## Tuning the volume per atom of MnFeCo3Ni3 (P-4m2) by biaxial strain in the (001) plane

The task is to find the biaxial strain in the (001) plane that brings the volume per atom of MnFeCo3Ni3 (P-4m2) to 11.261 Å³ within 0.010 Å³. To this end, calculations were performed with MEAM in LAMMPS. The available settings are limited to -1, 0, +1 and +2 %, and calculations at intermediate values are not possible.

The initial run was made at +2 % and produced 11.448 Å³.
The value obtained so far is too high. Since stretching a crystal usually gives it more volume, the next run was made at +1 %, which gives 11.354 Å³.
On a straight-line estimate through the last two results, the target lies at about 0.0 %. The next run was therefore made at 0 %, the nearest possible setting, and gave 11.257 Å³.
The result is within the tolerance, so no further runs are required.